We search 12 single layers for an ionisation energy of 6.660 eV, within 0.070 eV, calculating one candidate at a time with PBEsol in SIESTA 5.4.2.

The band gap of each candidate, known from earlier calculations, is listed below.

\begin{tabular}{lr}
\hline
candidate & band gap (eV) \\
\hline
CdF2 & 3.913 \\
Bi4Te3S3 & 0.513 \\
NbS2Br2 & 1.469 \\
ZrHfSe4 & 0.414 \\
BiI3 & 2.572 \\
LaTe2I2 & 0.941 \\
LiAlBr4 & 3.105 \\
Ge4Te3Se & 0.770 \\
Y2TeSe2 & 1.045 \\
Mg4I3Br5 & 4.008 \\
SnSb2Te4 & 0.666 \\
Al2SeS & 1.988 \\
\hline
\end{tabular}

Among single layers, a larger band gap has mostly gone with a higher ionisation energy in earlier results, and the search uses this as a guide.

Starting with CdF2, the result is 8.817 eV. This is too high, so a crystal with a smaller band gap is next: NbS2Br2, with a band gap of 1.469 eV. It gives 5.538 eV. A linear estimate from the last two results places the target near a band gap of 2.305 eV. The closest remaining candidate is BiI3, at 2.572 eV, with 6.502 eV. A straight line through the last two results puts the target at a band gap of about 2.753 eV. Of the remaining candidates, LiAlBr4 comes nearest (3.105 eV) and gives 6.665 eV. With a result inside the tolerance, this is the crystal sought, found after four runs.